Among 13 crystals of space group I-42m, a crystal is sought whose band gap lies within 0.030 eV of 0.394 eV. The band gap is obtained candidate by candidate from LDA calculations in GPAW. The structures used here were relaxed beforehand with HSE06.

The search can draw on the mean atomic mass, which is known for each candidate and listed below.

```json
[
  {"candidate": "NaAlHg2S4", "mean atomic mass (u)": 72.42},
  {"candidate": "B4AsP3", "mean atomic mass (u)": 26.39},
  {"candidate": "Zn2GaAgSe4", "mean atomic mass (u)": 78.03},
  {"candidate": "B4SbP3", "mean atomic mass (u)": 32.24},
  {"candidate": "GaCd2CuS4", "mean atomic mass (u)": 60.79},
  {"candidate": "MgGa2SiAs4", "mean atomic mass (u)": 61.44},
  {"candidate": "AlAgHg2S4", "mean atomic mass (u)": 83.03},
  {"candidate": "GaCd2AuS4", "mean atomic mass (u)": 77.47},
  {"candidate": "GaCd2AgS4", "mean atomic mass (u)": 66.33},
  {"candidate": "LiInCd2Se4", "mean atomic mass (u)": 82.81},
  {"candidate": "Zn2AlAgSe4", "mean atomic mass (u)": 72.69},
  {"candidate": "Cu2HgSiS4", "mean atomic mass (u)": 60.50},
  {"candidate": "Mg2ScCuS4", "mean atomic mass (u)": 35.67}
]
```

For crystals of space group I-42m, a higher mean atomic mass has mostly been accompanied by a smaller band gap in earlier results. This relation is used to direct the search. The search started from NaAlHg2S4, for which the calculated band gap is 0.875 eV. The last result is too high, so a crystal with a higher mean atomic mass was taken next: LiInCd2Se4, with a mean atomic mass of 82.81 u. It gave 0.949 eV. For LiInCd2Se4, the rule of thumb did not hold: the result moved away from the target. Evidently more than the mean atomic mass is involved, and the search proceeds. As the value is too high, the search moved to a higher mean atomic mass, taking AlAgHg2S4 (83.03 u). The outcome was 0.394 eV. This identifies the crystal sought, and no further candidates need to be examined.